This example searches 14 films with (001) faces that contain antimony for a surface energy of 0.454 J/m², within 0.030 J/m². Using VASP 6.6.1 with PBE, we calculate the candidates one by one.

The following table shows the mean nearest-neighbour distance of the candidates, as found in earlier calculations.

```
candidate       crystal structure    film  mean nearest-neighbour distance (Å)
PdSbS(001)                  P2_13   9.4 Å                                2.490
LaSb(001)               rock salt  13.1 Å                                3.231
KSbS2(001)                   C2/c  14.8 Å                                2.638
PdSbTe(001)                 P2_13  13.3 Å                                2.701
Ga2Ni3Sb2(001)               C2/m  10.3 Å                                2.429
ScSb(001)               rock salt   8.8 Å                                2.893
CoSb2(001)                 P2_1/c  11.7 Å                                2.496
Cu2Sb(001)                 P4/nmm  18.4 Å                                2.614
CdSb4(001)                 P2_1/c  13.6 Å                                2.851
KSbSe2(001)                  P2/c   6.3 Å                                2.756
In2Ni3Sb2(001)               C2/m  15.4 Å                                2.589
Ru2Sb2TeS(001)               P2_1  18.0 Å                                2.481
NiSb2(001)                   Pnnm   9.7 Å                                2.491
HgSb4(001)                 P2_1/c   9.5 Å                                2.888
```

For films with (001) faces that contain antimony, a larger mean nearest-neighbour distance has mostly gone together with a lower surface energy in earlier results. We use this to decide which candidate to try.

For the first candidate, HgSb4(001), the surface energy is 0.311 J/m². As the value falls short of the target, a crystal with a smaller mean nearest-neighbour distance is chosen next. This is CdSb4(001), at 2.851 Å, and the result is 0.287 J/m². With CdSb4(001), the value moved away from the target rather than towards it. The mean nearest-neighbour distance alone does not decide the outcome, so the search goes on. As the value falls short of the target, a crystal with a smaller mean nearest-neighbour distance is chosen next. This is KSbSe2(001), at 2.756 Å, and the result is 0.106 J/m². Here the result for KSbSe2(001) went the wrong way, against what the rule of thumb suggests. The mean nearest-neighbour distance is therefore not all that counts. We continue with the search. As the value falls short of the target, a crystal with a smaller mean nearest-neighbour distance is chosen next. This is CoSb2(001), at 2.496 Å, and the result is 0.790 J/m². Joining the last two results with a straight line points to a mean nearest-neighbour distance near 2.624 Å. The closest remaining candidate is Cu2Sb(001), at 2.614 Å, which yields 0.462 J/m². This crystal therefore meets the target, and the search stops after five runs.